Among 11 crystals that contain oxygen, I looked for one with an effective hole mass of 1.5 mₑ (within 0.1 mₑ), calculating the candidates one after another with PBE+D3(BJ) in SIESTA 5.4.2.

Here are the values of band gap for the candidates, all from earlier calculations:

```
candidate,band gap (eV)
Mg7ZnO8 (P2/m),3.8
Mg2SiH2O5 (Imm2),4.3
Mg2Zn2Cd2S5O (Cm),1.4
MgZnCdS2O (Cmc2_1),1.3
CsRbAs2O4 (Pmc2_1),3.6
Ba2SrSn3O9 (P-3m1),0.3
MgZnSiGeO6 (R3),3.4
LaBiI2O2 (P4mm),1.6
AgBiO2 (R-3m),0.9
Na2BeSiO4 (Pc),4.7
NaAgO (I4/mmm),1.2
```

For crystals that contain oxygen, earlier results show that the effective hole mass is mostly larger where the band gap is larger, so the search follows that trend. Ba2SrSn3O9 was calculated first and gives an effective hole mass of 1.0 mₑ. That is too low, so the next candidate should have a band gap that is larger: AgBiO2, with 0.9 eV. It gives 1.5 mₑ. Since this meets the target value 1.5 mₑ, the search is finished.